How the biaxial strain in the (001) plane controls the maximum zone-centre phonon frequency without LO shift of TaNbAs2 (Imm2)

In this exercise we ask at which biaxial strain in the (001) plane the maximum zone-centre phonon frequency without LO shift of TaNbAs2 (Imm2) reaches 283.57 cm⁻¹, within 2.00 cm⁻¹. We answer the question with PET-OMat-S calculations in UPET 0.3.1. The calculations in this exercise can only be run at the following settings: -2.4, -1.2, 0, +1.2 and +2.4 %.

At 0 %, where we start, the calculation gives 270.85 cm⁻¹.
Because the result is too low and a single run says nothing about the direction, we add a run at +1.2 %. The result is 262.77 cm⁻¹.
Fitting a straight line through the last two runs, we expect the target at about -1.9 %, so the next run is at -2.4 %, the nearest possible setting. It gives 284.71 cm⁻¹.
This result is within the tolerance, which completes the search.

The following table gathers the runs just described, keeping the order in which they were done.

```
strain (%),"max. phonon at Γ, no LO shift (cm⁻¹)"
0,270.85
1.2,262.77
-2.4,284.71
```